A search was undertaken among 11 crystals that contain zirconium for a formation energy of -1.3029 eV/atom, within 0.0500 eV/atom. Candidates are treated individually, with optB86b-vdW in VASP. The volume per atom of each candidate is known from earlier calculations and is listed below.

| candidate | structure | volume per atom (Å³) |
|---|---|---|
| ZrSiO4 | R-3m | 9.51 |
| ZrTi2N3 | I4/mmm | 10.46 |
| LuZrN2 | R-3m | 12.49 |
| Zr4CN3 | C2/m | 12.24 |
| ZrSeS | P3m1 | 24.14 |
| ZrZn | CsCl type | 18.20 |
| ZrN | rock salt | 11.99 |
| ZrHfRe2Si2 | Pm | 15.87 |
| ZrTe | WC type | 23.89 |
| LaZrN2 | R-3m | 14.49 |
| Zr2TiSnS8 | C2/m | 22.28 |

Within crystals that contain zirconium, earlier results suggest that the formation energy is mostly higher where the volume per atom is larger. The candidates are chosen with this in mind.

The first candidate is ZrTe, whose formation energy comes out as -0.9465 eV/atom.

The last result is too high, so a crystal with a smaller volume per atom was taken next: Zr2TiSnS8, with a volume per atom of 22.28 Å³. It gave -1.3111 eV/atom.

The result matches the target of -1.3029 eV/atom, so this is the crystal that was looked for.